The volume per atom of crystals of space group C2/m that contain sulfur: looking for a target value

The question in this section is which of 9 crystals of space group C2/m that contain sulfur has a volume per atom of 22.87 Å³, to within 0.40 Å³. The volume per atom was calculated one candidate at a time with PBEsol in Quantum ESPRESSO. Below is a table of the candidates with their mean atomic mass, which is already known.

| candidate | mean atomic mass (u) |
|---|---|
| LiFeS2O8 | 21 |
| Cs2PdPt2S4 | 99 |
| LiZr2S4 | 45 |
| Tl2BiSbS4 | 108 |
| Mg2ZnCdS4 | 44 |
| LiVS2 | 31 |
| Na6LiCuS4 | 28 |
| Mn5S8 | 41 |
| Cr3S4 | 41 |

Earlier results for crystals of space group C2/m that contain sulfur show that those with a higher mean atomic mass mostly have a larger volume per atom, and this was used to guide the choice of candidates.

First, LiFeS2O8 was calculated, and the result is 11.51 Å³.

The result falls short of the target, so Cs2PdPt2S4 was chosen for its higher mean atomic mass (99 u). It gives 26.07 Å³.

Since the result is too high, I moved to LiZr2S4, whose mean atomic mass is lower at 45 u, and this gives 19.63 Å³.

The search therefore ended without a match. On the basis of the results so far and the rule guiding the search, the crystal being sought should have a mean atomic mass between 45 u and 99 u, yet none of the untried candidates falls within that range. The closest result was that of Cs2PdPt2S4, at 26.07 Å³.